Matching a wanted density of states near the Fermi level within a set of crystals that contain scandium

We want to find, among 10 crystals that contain scandium, a crystal whose density of states near the Fermi level is 1.5 states/eV per atom, allowing 0.1 states/eV per atom. The density of states near the Fermi level is calculated for one candidate after another with LDA in VASP.

Earlier calculations give the volume per atom of each candidate, as listed below.

\begin{tabular}{lr}
\hline
candidate & volume per atom (Å³) \\
\hline
LaSc3C (Pm-3m) & 19.77 \\
KSc3VP4 (P-43m) & 25.79 \\
YScB2N4 (P2/m) & 9.58 \\
ScTi6W (P-6m2) & 16.45 \\
ScZnGe (P-62m) & 16.44 \\
RbScCuN2 (P-4m2) & 17.62 \\
La2ScFeS6 (P4/mmm) & 19.77 \\
GdSc (CsCl type) & 25.47 \\
Sc5P2N3 (R-3m) & 13.26 \\
ScCuAsCl (R3m) & 21.28 \\
\hline
\end{tabular}

For crystals that contain scandium, earlier results suggest that where the volume per atom is larger, the density of states near the Fermi level is mostly higher as well. That points us toward the next candidate. For ScZnGe, the first candidate, the density of states near the Fermi level is 0.8 states/eV per atom. Too low. The next candidate, GdSc, has a larger volume per atom of 25.47 Å³ and gives 1.5 states/eV per atom. With this crystal the target of 1.5 states/eV per atom is met, and the search ends after two runs.